Screening crystals that contain scandium for a target effective hole mass

Goal: find which of 9 crystals that contain scandium has an effective hole mass of 5.777 mₑ, within 0.100 mₑ. We calculate the effective hole mass one candidate at a time with LAK in VASP. The structures come from an earlier relaxation with PBEsol, a different method from the one used here.

Earlier calculations supply the band gap of the candidates. They appear in the following table.

| candidate | structure | band gap (eV) |
|---|---|---|
| Y2ScAlN4 | C2/m | 0.9 |
| ScBN2 | P3m1 | 2.5 |
| Sc2SnPbO6 | R-3 | 3.9 |
| ScGaO3 | P6_3/mmc | 3.8 |
| Y2ScGaN4 | C2/m | 1.2 |
| Li4Sc2BiSbS8 | P-1 | 1.5 |
| ScAl2InO6 | P-3m1 | 3.9 |
| ScInN2 | Pmmn | 2.5 |
| Sc3BN4 | Pm | 1.1 |

Within crystals that contain scandium, earlier results show that a larger band gap mostly means a larger effective hole mass. The search relies on this rule for these crystals only.

First candidate: Y2ScGaN4. Its effective hole mass comes out at 0.567 mₑ. Below target, so a larger band gap is next: Sc2SnPbO6 (3.9 eV) gives 5.715 mₑ. That settles it. This crystal is the one sought, found after two runs.